**The density of Cd3HgSe4 (Pm) as a function of biaxial strain in the (100) plane**

Using LDA in CP2K, we search for the biaxial strain in the (100) plane that gives Cd3HgSe4 (Pm) a density of 6.486 g/cm³, within a tolerance of 0.010 g/cm³. Calculations can be done at -3.6, -2.4, -1.2 and 0 % and at no other settings.

At 0 %, the first result is 6.396 g/cm³. We are too low at the moment. Recall that stretching a crystal usually lowers its density. Following that, we try −2.4 % next, which gives 6.569 g/cm³. A linear estimate from the last two points puts the target near −1.2 %, so we run at −1.2 %, the closest setting, and get 6.481 g/cm³. This lands close enough to 6.486 g/cm³, and we stop.